I want to find the strain along [001] under uniaxial stress at which Sr2InPd2 (C2/c) has a volume per atom of 26.42 Å³, within 0.01 Å³. For this, I run PET-OMat-S calculations in UPET. My calculations are restricted to the settings -0.8, 0, +0.8 and +1.6 %, so I cannot evaluate any value in between.

At 0 %, the first calculation yields 26.38 Å³. The last run left the value too low. Given that stretching a crystal usually gives it more volume, the next setting should be +1.6 %. With it I get 26.47 Å³. I estimate the target at about +0.71 % with a straight line through the previous two runs. Running at +0.8 %, the nearest setting, I obtain 26.42 Å³. The result lies within the tolerance. I end the search after three runs.

The following table records each of the runs above, in the order in which they were made.

| strain (%) | volume per atom (Å³) |
|---|---|
| 0 | 26.38 |
| 1.6 | 26.47 |
| 0.8 | 26.42 |